### Entropy at 298 K as a selection criterion for crystals that contain calcium

Which of 12 crystals that contain calcium has an entropy at 298 K of 52.4 J/(K·mol of atoms), within 0.9 J/(K·mol of atoms)? The entropy at 298 K is calculated with PET-OMAD-S in UPET, one candidate at a time.

Earlier calculations have already determined the mean nearest-neighbour distance of each candidate. These values are listed here.

\begin{tabular}{lrr}
\hline
candidate & structure & mean nearest-neighbour distance (Å) \\
\hline
CaAl2Si2 & P-3m1 & 2.60 \\
CaSi2 & P4\_332 & 2.59 \\
Ca5Se4S & Immm & 2.89 \\
SrCa2BiN & P4/mmm & 2.67 \\
CaScGeH & P-6m2 & 2.36 \\
CaBe2As2 & P-3m1 & 2.43 \\
CaMgCdSb2 & P3m1 & 2.92 \\
CaMg2N2 & P-3m1 & 2.21 \\
Ca2NCl & R-3m & 2.54 \\
CaNi2As2 & I4/mmm & 2.50 \\
Ca2MgC3N6 & C2/m & 1.51 \\
CaPb3 & Cu3Au type & 3.44 \\
\hline
\end{tabular}

Earlier results for crystals that contain calcium show that those with a larger mean nearest-neighbour distance mostly have a higher entropy at 298 K. This guides the choice of candidates. First, CaNi2As2 is calculated, with an entropy at 298 K of 35.2 J/(K·mol of atoms). The last value is too low. Choosing a larger mean nearest-neighbour distance leads to CaPb3, with a mean nearest-neighbour distance of 3.44 Å, which gives 53.0 J/(K·mol of atoms). Since this value is within the tolerance of the target, the crystal is the one sought, found after two runs.